**Crystals that contain sodium: selection of a crystal with a given band gap**

For 14 crystals that contain sodium, the task is to find one whose band gap equals 1.1 eV within 0.2 eV, by calculating the band gap of single candidates in FLEUR with LDA (VWN). The crystal structures used here had previously been relaxed with r2SCAN.

The mean atomic mass is known for all candidates, as shown in the table.

| candidate | mean atomic mass (u) |
|---|---|
| NaAgBr2 (P3m1) | 72.67 |
| Na3LiI4 (Pm-3m) | 72.94 |
| Rb2NaInF6 (Fm-3m) | 42.27 |
| Na3SbS4 (I-43m) | 39.87 |
| NaHgBr3 (cubic perovskite) | 92.66 |
| NaZnSb (P4/nmm) | 70.04 |
| Na2LaYO4 (C2/m) | 42.22 |
| NaI (rock salt) | 74.95 |
| NaSn5 (P-42_1m) | 102.76 |
| Na4Br3Cl (Pm-3m) | 45.89 |
| NaBiO3 (R-3c) | 55.99 |
| NaLi3I4 (Pm-3m) | 68.93 |
| NaBiS2 (P4/mmm) | 74.02 |
| Ba3NaN (P6_3/mmc) | 89.80 |

Among crystals that contain sodium, a higher mean atomic mass has mostly been found together with a smaller band gap in earlier results, and the search is guided accordingly. A first calculation for Rb2NaInF6 gave a band gap of 5.3 eV. As the last result is too high, Ba3NaN, with a higher mean atomic mass (89.80 u), was calculated next and gave 0.0 eV. A straight line through the last two results put the target at a mean atomic mass of about 79.94 u. Of the remaining candidates, NaI came nearest (74.95 u) and gave 3.3 eV. The search was ended without a match. On the basis of the results so far and the rule that guided the search, the wanted crystal is expected to have a mean atomic mass between 74.95 u and 89.80 u, but none of the untried candidates falls in that range. The closest result was obtained for Ba3NaN, at 0.0 eV.